A search among crystals with the half-Heusler structure for a prescribed density

The target is a density of 9.44 g/cm³ ± 0.30 g/cm³. Among 13 crystals with the half-Heusler structure, candidates are calculated one by one using LDA (CP2K). The candidates and their known mean atomic mass:

\begin{tabular}{lr}
\hline
candidate & mean atomic mass (u) \\
\hline
MgNiAs & 52.6 \\
NaAgO & 49.0 \\
ZrCoBi & 119.7 \\
MnCoS & 48.6 \\
TiNiSi & 44.9 \\
RbKTe & 84.1 \\
MgNiBi & 97.3 \\
ZnNiSb & 81.9 \\
CsKS & 68.0 \\
VCoSi & 46.0 \\
ZrNiSn & 89.5 \\
YNiBi & 118.9 \\
FeNiSb & 78.8 \\
\hline
\end{tabular}

Candidates are ordered using a trend found earlier for crystals with the half-Heusler structure, in which a higher mean atomic mass mostly goes with a higher density.

Initial candidate: TiNiSi, with 5.50 g/cm³. The result is too low. Next is a crystal with a higher mean atomic mass: ZrNiSn, with 89.5 u. It gives 8.24 g/cm³. The last value lies below the target. Moving to a higher mean atomic mass, MgNiBi (97.3 u) is calculated, and 8.38 g/cm³ is obtained. The value falls short of the target. YNiBi, whose mean atomic mass is higher at 118.9 u, is calculated next. It gives 9.40 g/cm³. As this result lies within tolerance of the target value, this crystal is the one sought.